The aim is to find the share of Sb replaced by As at which GaInSb2 (R3m) has a mean nearest-neighbour distance of 2.536 Å, within 0.010 Å. Method: PBEsol in the unnamed code. Calculations can be done at 0, 16.7, 66.7, 83.3 and 100 % and at no other setting.

At 100 % the result is 2.498 Å. Starting at the extreme setting left a value that is too low. Every remaining setting lies on one side. The next run uses 83.3 % and gives 2.512 Å. A straight line through the two latest runs points to about 55 %. The run at 66.7 %, closest to it, gives 2.540 Å. The result lies within the tolerance, so no further run is needed.

For reference, the runs above are listed here in the order they were done.

<table>
<tr><th>share replaced (%)</th><th>mean nearest-neighbour distance (Å)</th></tr>
<tr><td>100</td><td>2.498</td></tr>
<tr><td>83.3</td><td>2.512</td></tr>
<tr><td>66.7</td><td>2.540</td></tr>
</table>